# Matching a target strain normal to the plane in NiCu3Ag2Sn2 (Pm) by varying the biaxial strain in the (100) plane

The strain normal to the plane of NiCu3Ag2Sn2 (Pm) is to be brought to 3.97 %, within 0.60 %. The required biaxial strain in the (100) plane is found by runs with PBE, done in VASP. No settings other than -3, -1.5, +1.5 and +3 % can be used for the runs.

The starting point is -3 %. There, 5.26 % is found. +1.5 % is chosen next. The reason is that the current value is too high and a crystal that is stretched in a plane usually gets thinner across it. The run at +1.5 % gives -1.87 %. By a linear estimate, about -2.2 % is needed. This is rounded to -1.5 %. There, 2.31 % is obtained. The target of 3.97 % is bracketed by -3 % and -1.5 %. These settings are neighbours, so nothing lies between them. Neither result is within the tolerance. -3 % gives the closest value, 5.26 %. The estimate from a straight line between the two is about -2.3 %.